At what biaxial strain in the (001) plane does the strain normal to the plane of NaAgSe (P4/nmm) reach -1.4 %, to within 0.1 %? Calculations with LDA in VASP 6.6.1 answer the question. The calculations can only be run at a fixed set of settings, however: -1.5, -0.75, +0.75 and +1.5 %.

The first run, at -0.75 %, gives 0.7 %. Because a crystal that is stretched in a plane usually gets thinner across it, a value that is too high points towards +0.75 %. Running that setting yields -0.7 %.

On a straight line through the last two points, the target falls at about +1.50 %. The closest setting we can use is +1.5 %, and it yields -1.4 %. That lies within the tolerance, and no further runs are needed.